## Screening crystals of three elements by maximum zone-centre phonon frequency without LO shift

Calculations with PET-OMat-S in UPET 0.3.1, made for one candidate at a time, are to find which of 11 crystals of three elements has a maximum zone-centre phonon frequency without LO shift of 634.39 cm⁻¹, within 10.00 cm⁻¹. For each candidate the mean nearest-neighbour distance is already known from earlier work of this kind and appears in the table that follows.

```
candidate             mean nearest-neighbour distance (Å)
Ti2SiGe (P2/m)                                     2.6197
LiInS2 (I-42d)                                     2.4650
TaSiC2 (Pm)                                        1.9511
CsOs2S6 (Fd-3m)                                    2.4892
VMoSi (half-Heusler)                               2.5469
CdRuP2 (R3m)                                       2.3223
Al3P2N (I-4m2)                                     2.1779
Fe6Ni5Pt (P4/mmm)                                  2.5174
Cu3AuCl4 (I4/mmm)                                  2.5226
ScBiO3 (R3c)                                       2.1227
BeSnS2 (P-4m2)                                     2.3139
```

Since earlier results for crystals of three elements mostly pair a larger mean nearest-neighbour distance with a lower maximum zone-centre phonon frequency without LO shift, the candidates are chosen accordingly. The calculation for the first candidate, CdRuP2, yields 394.78 cm⁻¹. The result is too low. The next candidate therefore has a smaller mean nearest-neighbour distance: TaSiC2, at 1.9511 Å, which gives 780.12 cm⁻¹. By a linear estimate, a mean nearest-neighbour distance of about 2.0915 Å should meet the target. Among the remaining crystals, ScBiO3 lies nearest with 2.1227 Å. Its result is 627.96 cm⁻¹. The value matches 634.39 cm⁻¹ within the tolerance, so this is the crystal sought.